Using UPET with PET-OMat-S, we search for the biaxial strain in the (100) plane that gives TaWN2 (Pmm2) a strain normal to the plane of 1.6 %, accepting any result within 0.3 % of this value. The setup permits computations at -3, -1.5, +1.5 and +3 %, and no further settings are included in the series.

We begin at −1.5 %, where the calculation yields 1.1 %.
As the current result is too low and a crystal that is stretched in a plane usually gets thinner across it, the search continues on the side this indicates, with −3 %. That run gives 2.4 %.
Between the neighbouring settings −3 % and −1.5 % the result passes the target of 1.6 %, but neither lies within the tolerance, so no setting is found. The nearest is −1.5 %, which gives 1.1 %. A linear interpolation between the two results reaches the target at roughly −2.1 %.